Calculations with UPET at the PET-OMAD-S level are applied to 8 crystals that contain bismuth, one at a time, to find a crystal whose shear modulus is 18 GPa within 2 GPa.

The volume per atom of each candidate is known from earlier calculations and is listed in the following table.

```
candidate    structure  volume per atom (Å³)
Bi4S3             R-3m                 27.35
Li2Mg2BiAs       P-4m2                 22.39
Cs2AgBiBr6       Fm-3m                 35.00
RbMgBi          P4/nmm                 35.03
TaNbBiAs          Imm2                 19.73
WBiP            Pmn2_1                 20.47
Al6BiSb5         P-4m2                 29.59
Bi2Sb2Te5Se         Cm                 31.73
```

Earlier results for crystals that contain bismuth point to a common trend: where the volume per atom is larger, the shear modulus is mostly lower. This relation guided the choice of candidates.

The search starts with TaNbBiAs, for which the calculation gives 63 GPa. Because the last value is too high, Cs2AgBiBr6 is chosen next for its larger volume per atom of 35.00 Å³, yielding 9 GPa. Joining the last two results by a straight line suggests a volume per atom near 32.45 Å³. The nearest remaining candidate is Bi2Sb2Te5Se, with 31.73 Å³, for which the result is 16 GPa. As this result meets the target within the tolerance, this crystal is the one being looked for, and the search was complete after three runs.